### Matching a target formation energy within a set of crystals of space group Cmcm

Which of 15 crystals of space group Cmcm has a formation energy of −3.533 eV/atom, within 0.100 eV/atom? Candidates were calculated one after another with PBE+U in VASP. For every candidate, the mean atomic mass is available beforehand, as listed below.

| candidate | mean atomic mass (u) |
|---|---|
| MnAlF5 | 25.27 |
| NbFeO3F2 | 33.53 |
| Gd3GaCo3 | 102.61 |
| LiGdF4 | 40.03 |
| NaVFeF7 | 26.28 |
| Rb2EuIn7 | 112.66 |
| Eu2Zn5Al | 82.23 |
| RbGd2Au3Te5 | 148.08 |
| Cs3MnCuO4 | 64.58 |
| NaZrMnF7 | 30.21 |
| VCdF5 | 36.91 |
| La3CoPbO8 | 62.37 |
| VWO3F2 | 45.82 |
| V2AlO5 | 26.11 |
| GdIn4Au | 135.58 |

In earlier results for crystals of space group Cmcm, those with a higher mean atomic mass were mostly found to have a higher formation energy, and the candidates were selected accordingly. Starting with Eu2Zn5Al, we obtain a formation energy of −0.232 eV/atom. With the value above the target, we turned to MnAlF5, whose mean atomic mass is lower at 25.27 u, giving −3.487 eV/atom. With this result within the tolerance, the crystal meets the target of −3.533 eV/atom, and no further candidates were examined.